# Adjusting pressure to reach a target lattice parameter a for ScAlP2 (P3m1)

Using VASP 6.6.1 with PBE, we determined which pressure brings the lattice parameter a of ScAlP2 (P3m1) to 4.011 Å, allowing a deviation of 0.004 Å. Runs are available at 0, 1, 2 and 4 GPa and at no other settings.

A calculation at 0 GPa gives a value of 4.032 Å.

Because pressure usually shortens the lattice parameters, a result that is too high points towards 1 GPa. The calculation at that setting gives 4.012 Å. This lies within the tolerance, and the search ends here.